Search for a target density among crystals of two elements

Which of 13 crystals of two elements has a density of 5.60 g/cm³, to within 0.10 g/cm³? The density is obtained candidate by candidate from Stillinger-Weber calculations in LAMMPS. The candidates and their previously known mean atomic mass are as follows.

| candidate | structure | mean atomic mass (u) |
|---|---|---|
| ZnSe | P3m1 | 72.18 |
| HgSe | zinc blende | 139.78 |
| CdTe | P3_221 | 120.00 |
| HgS | zinc blende | 116.33 |
| ZnSe | zinc blende | 72.18 |
| ZnTe | zinc blende | 96.49 |
| GaN | P4_2/mnm | 41.87 |
| CdS | P6_3mc | 72.23 |
| HgTe | P6_3mc | 164.09 |
| ZnSe | R3m | 72.18 |
| HgTe | P6_422 | 164.09 |
| ZnSe | P6_3mc | 72.18 |
| GaN | zinc blende | 41.87 |

In earlier work on crystals of two elements, crystals with a higher mean atomic mass were mostly found to have a higher density. The search uses this tendency to select candidates. The initial calculation, for HgTe (P6_3mc), yields 8.08 g/cm³. The value lies above the target. The search therefore moves to ZnTe, with a lower mean atomic mass of 96.49 u, and obtains 5.64 g/cm³. With its result inside the tolerance, this crystal is the one sought, and no further candidates are examined.